At which share of Ga replaced by Al does the density of Ga3SbAs2 (Imm2) reach 4.71 g/cm³, within 0.07 g/cm³? This was determined by PBE calculations in GPAW. The setting may take the values 0, 33.3, 50, 83.3 and 100 % and no others.

The value obtained at 0 %, the starting point, is 5.14 g/cm³. The value from the first run, taken at an end of the range, was too high. Since the search cannot go further in that direction, it proceeds to 50 %, where the value is 4.48 g/cm³. A straight line through the last two runs reaches the target at about 33 %. The nearest available setting, 33.3 %, gives 4.70 g/cm³. The tolerance is satisfied with this run, which concludes the search after three runs.

For reference, the runs are summarised below in the order of their execution.

```
share replaced (%),density (g/cm³)
0,5.14
50,4.48
33.3,4.70
```